Goal: the strain along [0001] under uniaxial stress at which AlGaInP3 (P3m1) has a minimum direct gap of 1.856 eV, within 0.004 eV. Calculations with HSE06@PBE in GPAW. Geometries come from an earlier relaxation with PBEsol. Runs are possible only at 0, +0.8, +1.6 and +2.4 %.

At +0.8 % the result is 1.931 eV.

Too high. A second run at +2.4 % shows which way to go. It gives 1.859 eV. This is within tolerance, and the search ends after two runs.